We run UPET with PET-OMAD-S on HgSe (zinc blende) and change the biaxial strain in the (001) plane until the volume per atom lands on 28.926 Å³, within 0.010 Å³. We can only run calculations at -0.75, 0, +0.75 and +1.5 %, so those are the settings we have to work with.

We start at 0 % and get 28.838 Å³. Right now we are too low. Here the physics helps: stretching a crystal usually gives it more volume. That points us to +1.5 %, which gives 29.011 Å³. A straight line through the last two runs hits the target at about +0.76 %. The nearest setting we can use is +0.75 %, and it gives 28.931 Å³. That is within the tolerance, so we stop here after three runs.